At which biaxial strain in the (001) plane does the minimum direct gap of GaCuI4 (I-4) come to 3.289 eV, within 0.005 eV? This was determined from GLLB-SC calculations performed in GPAW 26.7.0. The crystal structures used in these calculations had previously been relaxed with PBEsol. Runs are available at 0, +0.75, +1.5 and +2.25 % and at no other settings.

At 0 %, the initial run gave a value of 3.191 eV. The result at the limiting setting was too low, which left a single direction open for the search. The value obtained with +0.75 % was 3.227 eV. A straight line through the last two points reaches the target at about +2.04 %. The nearest available setting is +2.25 %, which gave 3.292 eV. With this value inside the tolerance, the search was concluded.

For reference, the runs described above are summarised below in chronological order.

| strain (%) | minimum direct gap (eV) |
|---|---|
| 0 | 3.191 |
| 0.75 | 3.227 |
| 2.25 | 3.292 |